This page records a search among 13 crystals that contain lead for an effective hole mass of 0.61 mₑ, within 0.03 mₑ. Each candidate is calculated in turn with revTPSS in VASP. Values of band gap, known for each candidate from previous calculations, are summarised in the following table.

```
candidate          structure  band gap (eV)
ZrSnPb2O6                R3m          2.934
RbPbI2Br                Pmmm          2.340
HgPb4Te4Se               R3m          0.507
NbAlPb2O6              Fm-3m          2.414
MgPbTeSe                P3m1          1.096
SnPb4Te5              I4/mmm          0.535
HfSnPb2O6             P4/mmm          2.439
BaTi2PbO6               Amm2          1.706
GePbTeS                  R3m          0.546
BaZr2PbO6               Amm2          3.396
CdPb4Te4Se               R3m          0.700
CdPbSeS                  R3m          0.775
PbTiO3      cubic perovskite          1.646
```

Earlier results for crystals that contain lead show that those with a larger band gap mostly have a larger effective hole mass. This was used to guide the choice of candidates.

CdPbSeS is calculated first, and its effective hole mass comes out as 0.49 mₑ. Too low a value is found, so the search moves to a larger band gap. For MgPbTeSe, with 1.096 eV, 0.48 mₑ is obtained. The result for MgPbTeSe moved away from the target, against the rule of thumb, so the band gap is not all that counts. The search is continued. Since the value is too low, a larger band gap is looked for. BaTi2PbO6 (1.706 eV) is chosen and gives 0.61 mₑ. With this, the sought crystal is found, and no further candidates were calculated.